To find a formation energy of -0.3531 eV/atom within 0.0800 eV/atom among 16 crystals of space group Fm-3m that contain antimony, the candidates are calculated one by one with PBEsol in GPAW 26.7.0. For each candidate, the mean nearest-neighbour distance is known from earlier calculations and is given below.

| candidate | mean nearest-neighbour distance (Å) |
|---|---|
| Rb2SbBr6 | 2.9163 |
| Cs2NbSbO6 | 2.2070 |
| Rb2AgSbCl6 | 2.8415 |
| Ca6SbAsN2 | 2.5799 |
| PbSbO3 | 2.2049 |
| K3Sb | 3.6244 |
| Cs2AgSbCl6 | 2.8570 |
| Li2AgSbBr6 | 2.9446 |
| Rb2TlSbCl6 | 2.9160 |
| K2CuSbCl6 | 2.6850 |
| Rb2AgSbBr6 | 2.9779 |
| Bi3Sb | 3.3519 |
| Na2AgSbBr6 | 2.9537 |
| K2NbSbO6 | 2.1458 |
| Cs2AgSbBr6 | 2.9927 |
| BiSb3 | 3.2726 |

For crystals of space group Fm-3m that contain antimony, earlier results indicate that the mean nearest-neighbour distance and the formation energy mostly rise together: a larger mean nearest-neighbour distance tends to accompany a higher formation energy. The choice of candidates follows this.

1. For Cs2AgSbCl6, the first candidate, the calculation gives -1.3579 eV/atom.
2. Too low a value calls for a larger mean nearest-neighbour distance, so K3Sb (3.6244 Å) follows. It gives -0.3913 eV/atom.

This crystal matches the target -0.3531 eV/atom, so the search stops here after two runs.